PtS2 (CdI2 type), minimum direct gap. Want 0.98 eV, within 0.05 eV. Will scan number of layers. rev-vdW-DF2 calculations in VASP. Settings are limited to 1, 2, 3 and 4 layers. Other values cannot be run.

Started at 2 layers. Result: 1.27 eV.

Over the target. A second setting is needed, 3 layers. Result is 1.10 eV.

Right direction, not far enough. Next: 4 layers. It gives 0.96 eV.

The result is within the tolerance. The search is finished after three runs.